Setting the strain normal to the plane of TiTeSe (P-3m1) through the biaxial strain in the (0001) plane

At what biaxial strain in the (0001) plane does the strain normal to the plane of TiTeSe (P-3m1) come to 1.71 %, within 0.20 %? The runs below, done with PBE+D3(BJ) in VASP 6.6.1, answer this. I should say that runs are possible at -2, -1, +1 and +2 % and at nothing in between.

Starting at -1 %, the result was 1.23 %.

Up to now the value is too low. It is known that a crystal that is stretched in a plane usually gets thinner across it. Following that, the search moves on to -2 %, where the result is 2.30 %. Neither -2 % nor -1 % gives a result within the tolerance, although they are neighbouring settings and 1.71 % lies between their results. Of the two, -1 % comes closest, at 1.23 %. Drawing a straight line between the two results puts the target at about -1.4 %.